We search for the share of Cl replaced by Br at which the band gap of YClO (P4/nmm) reaches 4.849 eV within 0.030 eV, using PBE calculations in VASP. The available settings are limited to 0, 25, 50, 75 and 100 %.

We start at 75 % and obtain 4.681 eV. This is too low, and a single run does not show which way to go, so we add a run at 100 %. It gives 4.601 eV. A straight line through the last two runs reaches the target at about 22 %. The nearest available setting is 25 %, which gives 4.869 eV. This value is within the tolerance, which ends the search.

The following table collects every run from this section, in the order of execution.

| share replaced (%) | band gap (eV) |
|---|---|
| 75 | 4.681 |
| 100 | 4.601 |
| 25 | 4.869 |